### Search for the pressure that gives PdPt5Ge3 (Amm2) the wanted volume per atom

At which pressure does the volume per atom of PdPt5Ge3 (Amm2) reach 15.149 Å³, within 0.040 Å³? This was determined with PBEsol calculations in VASP 6.6.1. At 0, 4, 8 and 12 GPa, and at no other setting, runs could be performed.

At 8 GPa, the initial value is 14.629 Å³.

The value obtained so far is too low. Since pressure lowers the volume per atom, the next run uses 4 GPa, which gives 14.877 Å³.

The linear estimate based on the last two runs is about −0.4 GPa. Running at the nearest available setting, 0 GPa, yields 15.154 Å³.

With this value inside the tolerance, the search is complete.